This search looks for the biaxial strain in the (0001) plane at which the minimum direct gap of AlGaO3 (R-3) hits 6.46 eV to within 0.06 eV, using HSE06@PBE as implemented in GPAW 26.7.0. We did not relax the structures again here. They come from an earlier relaxation with PBEsol. Runs are possible only at -3, -1.5, 0, +1.5 and +3 %.

We start at +1.5 % and get 5.55 eV. Too low, but one point says nothing about the direction. A second run at 0 % gives 5.96 eV.

Fitting a straight line to the last two runs gives an estimate of about −1.8 %. We take −1.5 %, as close as we can get, and obtain 6.25 eV. From the last two runs, a straight line predicts the target at roughly −2.6 %. The nearest setting on offer is −3 %. It yields 6.42 eV. That is close enough to 6.46 eV to count, so the search ends after four runs.

For reference, here are all the runs from this entry, in the order they were done.

```
strain (%)  minimum direct gap (eV)
1.5                            5.55
0                              5.96
−1.5                           6.25
−3                             6.42
```